# Search over share of N replaced by As for a target maximum zone-centre vibration frequency in GaN (wurtzite)

The search described below seeks the share of N replaced by As at which GaN (wurtzite) has a maximum zone-centre vibration frequency of 273.8 cm⁻¹, within 20.0 cm⁻¹, with every run done with r2SCAN in the unnamed plane-wave code. Runs are available at 0, 33.3, 50, 83.3 and 100 % and at no other settings, which means the setting in question can only be one of these.

The initial run is made at 83.3 % and gives 535.8 cm⁻¹.
Being too high, this value calls for a second run to settle the direction, made at 50 % and giving 598.9 cm⁻¹.
Having gone the wrong way, the search continues on the other side, at 100 %, with a result of 266.9 cm⁻¹.
That is close enough to 273.8 cm⁻¹ to fall within the tolerance, and no further runs were needed.